### Searching crystals of space group P-6m2 for a target elastic constant C44

Which of 10 crystals of space group P-6m2 has an elastic constant C44 of 69.3 GPa, within 7.0 GPa? We calculate the elastic constant C44 one candidate at a time with PET-OMAD-S in UPET.

Below is the formation energy of each candidate, as found in earlier calculations.

| candidate | formation energy (eV/atom) |
|---|---|
| SiSn | 0.128 |
| CuRh3 | 0.054 |
| ZrGeN2 | -0.521 |
| ScTi6V | 0.107 |
| Zr4AlInN2 | -1.232 |
| TaMo2CN2 | -0.742 |
| In2Ag3Au3 | -0.104 |
| Mo2SiC | -0.239 |
| Re6WMo | 0.111 |
| ZrTiGe2 | -0.676 |

For crystals of space group P-6m2, earlier calculations suggest that the formation energy and the elastic constant C44 tend to move in opposite directions: a higher formation energy mostly means a lower elastic constant C44. That guides which candidate to try.

To start, we calculate TaMo2CN2 and get 195.4 GPa. Being too high, this points towards a higher formation energy. The candidate Re6WMo, with a formation energy of 0.111 eV/atom, gives 73.5 GPa. This is the crystal we were looking for, so the search stops here.